Finding the strain along [010] under uniaxial stress that gives Al3GaP4 (Cm) a chosen volume per atom

The task is to find the strain along [010] under uniaxial stress at which the volume per atom of Al3GaP4 (Cm) reaches 20.64 Å³, within 0.02 Å³. Calculations with PBEsol in ABINIT 10.8.3 answer it. Only 0, +1.2, +2.4 and +3.6 % can be used. Other settings are not available for runs.

At +2.4 %, the first calculation gives 20.69 Å³. The value so far is too high. It is known that stretching a crystal usually gives it more volume. The next setting is therefore +1.2 %. It gives 20.57 Å³. +1.2 % and +2.4 % are neighbouring settings. The target of 20.64 Å³ lies between their results. Neither result is within the tolerance. The closest is +2.4 %, at 20.69 Å³. A straight line between the two results reaches the target at about +1.9 %.